For LiLaAg2 (P4/mmm), we search for the strain along [110] under uniaxial stress that gives a uniaxial stress of -0.189 GPa, within 0.040 GPa. Each run uses PBEsol in GPAW 26.7.0. The workflow accepts only -1.6, -0.8, +0.8 and +1.6 % as settings, so the answer has to come from this list.

The first run, at -1.6 %, gives -0.388 GPa.

The current value is too low. Physics tells us that more stretching needs more tensile stress. On that basis we pick -0.8 % next and get -0.194 GPa.

With this result inside the tolerance, the search is complete.